### Search over biaxial strain in the (0001) plane for a target birefringence in Al2AsP (P3m1)

At which biaxial strain in the (0001) plane does the birefringence of Al2AsP (P3m1) come to -0.029, within 0.002? r2SCAN calculations in the unnamed plane-wave code were used to find out. Only the settings -0.75, 0, +0.75 and +1.5 % were available for runs.

The starting point was 0 %. The result was 0.000. The result exceeded the target, and a single run did not show which way to go. A second run at +0.75 % gave -0.013. A straight line through the last two runs reached the target at about +1.67 %. The nearest available setting was +1.5 %, which gave -0.028. This satisfied the target value, -0.029, within the tolerance. The search was stopped after three runs.